Adjusting biaxial strain in the (001) plane to reach a chosen mean nearest-neighbour distance in Cd2Rh (P4/mmm)

The question was at which biaxial strain in the (001) plane the mean nearest-neighbour distance of Cd2Rh (P4/mmm) came to 2.7091 Å, within 0.0010 Å. This was answered by WC calculations in GPAW. The runs were limited to -0.8, 0, +0.8 and +1.6 %. No other settings were possible.

A first calculation at +0.8 % gave 2.7184 Å.

So far the result was too high. It is known that stretching a crystal usually moves its atoms apart. On that basis 0 % was chosen next. It gave 2.7093 Å. That met the target within the tolerance. The search was closed after two runs.